Using VASP with PBE, we calculate the longitudinal speed of sound of 16 crystals that contain tin one at a time, until one reaches 6.45 km/s within 0.10 km/s. For guidance, the known mean atomic mass of every candidate is listed here.

| candidate | mean atomic mass (u) |
|---|---|
| Ba4TiSn3O12 (Im-3m) | 57 |
| GeSn (Pmma) | 96 |
| GeSn3O8 (Cmmm) | 46 |
| Si4GeSn3 (P-43m) | 68 |
| KLaSn2O6 (P4/mmm) | 51 |
| SnSiO4 (Pnc2) | 35 |
| GeSnS2 (R3m) | 64 |
| KInSn (half-Heusler) | 91 |
| GeSn (P3m1) | 96 |
| SnC (zinc blende) | 65 |
| SnS (rock salt) | 75 |
| Si3Sn (P3m1) | 51 |
| YSn3 (Cu3Au type) | 111 |
| Si3Sn5 (P-43m) | 85 |
| Zr2SnPbO6 (P4/mmm) | 60 |
| Ca6SnPbO2 (Fm-3m) | 60 |

Earlier results for crystals that contain tin show that those with a higher mean atomic mass mostly have a lower longitudinal speed of sound. This guides the choice of candidates.

Starting from GeSn3O8, the calculated longitudinal speed of sound is 6.78 km/s. Above target, so we choose a higher mean atomic mass. KLaSn2O6 (51 u) gives 6.40 km/s. This crystal is the one sought, so the search ends after two runs.